**Strain along [001] under uniaxial stress needed for a given density in YSc4GaN6 (P4mm)**

We look for the strain along [001] under uniaxial stress that brings the density of YSc4GaN6 (P4mm) to 4.99 g/cm³, within 0.01 g/cm³, using PBEsol calculations in VASP. Runs are possible only at the following settings: -2, -1, 0, +1 and +2 %.

A first run at 0 % yields 5.04 g/cm³.

The result so far is too high. As stretching a crystal usually lowers its density, the search moves to +1 %, which yields 5.02 g/cm³.

Drawing a straight line through the last two results puts the target near +2.5 %. The run at +2 %, the nearest setting, gives 4.99 g/cm³.

The result is close enough to 4.99 g/cm³, and the search is complete after three runs.